Pressure as a control on the lattice parameter a of Ni2AsP (C2/m)

We ask at which pressure the lattice parameter a of Ni2AsP (C2/m) reaches 11.340 Å, within 0.008 Å, and answer with PBEsol calculations in GPAW 26.7.0. Runs are available at 0, 2, 4, 6 and 8 GPa and at no other setting.

We start at 0 GPa and obtain 11.501 Å. With the value too high, the study turns to the side that the physics favours, because pressure usually shortens the lattice parameters. It runs 2 GPa and obtains 11.459 Å. Drawing a straight line through the last two results places the target near 7.7 GPa. We take 8 GPa, the nearest setting we can use, and obtain 11.341 Å. That meets the target of 11.340 Å within the tolerance, and the search stops after three runs.